Screening crystals of two elements for a required mean nearest-neighbour distance

Target: a mean nearest-neighbour distance of 2.737 Å, within 0.030 Å. Candidates: 11 crystals of two elements. Method: SevenNet-l3i5 in SevenNet, one crystal per run.

Each candidate's mean atomic mass is known beforehand and appears in the table below.

| candidate | structure | mean atomic mass (u) |
|---|---|---|
| Co2B | Fddd | 43 |
| AlCo | CsCl type | 43 |
| WMo2 | I4/mmm | 125 |
| TlCl | rock salt | 120 |
| Cu3As | ReO3 type | 66 |
| Ta2Se5 | Cmmm | 108 |
| GaSb | wurtzite | 96 |
| Nb2Se5 | I4/mmm | 83 |
| Fe2Pt | P-3m1 | 102 |
| AuSn | NiAs type | 158 |
| Ta2Co | I4/mcm | 140 |

We rely on a trend seen earlier for crystals of two elements: where the mean atomic mass is higher, the mean nearest-neighbour distance is mostly larger as well. This helps decide which candidate comes next. Run 1: Co2B, giving 2.112 Å. The result falls short, so we pick WMo2, with a higher mean atomic mass of 125 u. Its result is 2.736 Å. This crystal meets the target of 2.737 Å within the tolerance, so it is the one we were looking for, found after two runs.